Candidates are taken from 13 crystals of three elements and calculated one by one with SIESTA at the RPBE level, until one has a density within 0.4 g/cm³ of 13.3 g/cm³.

Mean atomic mass is already known for each candidate:

```
candidate  structure  mean atomic mass (u)
AlInBi2         Pmmm                139.94
MgAl2S4       spinel                 29.50
Zr5CN4          R-3m                 52.42
Hf3WO8          Cmmm                 70.61
YScO3             R3                 36.37
SrZrO3        I4/mcm                 45.37
PtIrSi            Pm                138.46
ZrW2Mo          P2/m                138.71
Co4AgRh          P-6                 74.42
TaNbC2          Imm2                 74.47
FeCo2Ni       P4/mmm                 58.10
MoSiC2         P-4m2                 37.01
Zr3Mo2Si3   P6_3/mcm                 68.73
```

The choice of the next candidate follows a trend seen in earlier results for crystals of three elements: a higher mean atomic mass mostly comes with a higher density. Candidate 1: SrZrO3, result 5.2 g/cm³. The result falls short of the target. The next choice, ZrW2Mo, has a higher mean atomic mass of 138.71 u and gives 13.2 g/cm³. The crystal sought has been found, after two runs.